The task is to find, among 10 crystals that contain tungsten, one whose shear modulus is 92.24 GPa, within 5.00 GPa. I calculate candidates one by one with PET-OMAD-S in UPET.

Here is the formation energy for each candidate, as known from earlier calculations.

```
candidate  structure  formation energy (eV/atom)
TaWSi2C4         I-4                       0.283
VW3N4          P-6m2                      -0.616
TaNbW12         Cmmm                      -0.016
Ta8W          I4/mmm                      -0.015
VW2Si3            Cm                      -0.311
NbW3          P4/mmm                      -0.031
NbWMo6          Pmmm                      -0.042
VW3Si8          P2/m                      -0.475
ZrTa4WC6        P3m1                      -0.609
WMoSi2Ge2         Cm                      -0.309
```

For crystals that contain tungsten, earlier results show the shear modulus mostly falling as the formation energy rises. I use this to pick the next candidate.

For VW2Si3, the first candidate, the shear modulus comes out at 113.57 GPa.

The value is too high. Next is WMoSi2Ge2, with a higher formation energy of -0.309 eV/atom, and it gives 146.87 GPa.

The value for WMoSi2Ge2 moves away from the target, which shows that the formation energy is not the whole story. Since the result lies above the target, I pick Ta8W, whose formation energy is higher at -0.015 eV/atom. It gives 30.16 GPa.

Too low, so I move to a lower formation energy. NbWMo6 has -0.042 eV/atom and comes out at 91.34 GPa.

It falls within the tolerance, so this crystal is the one, found after four runs.